For ReMoP2Cl2 (P-6m2), the pressure is varied until the lattice parameter a is 2.965 Å within 0.001 Å. All runs use LDA in SIESTA. No settings other than 0, 1, 2, 3 and 4 GPa are available for runs.

The search starts at 0 GPa, with a result of 2.969 Å. The value so far is too high. Since pressure usually shortens the lattice parameters, the next run uses 2 GPa, which gives 2.960 Å. By a straight line through the last two runs, the target lies near 0.9 GPa. At 1 GPa, the nearest available setting, the result is 2.965 Å. That meets the target: 1 GPa, with 2.965 Å.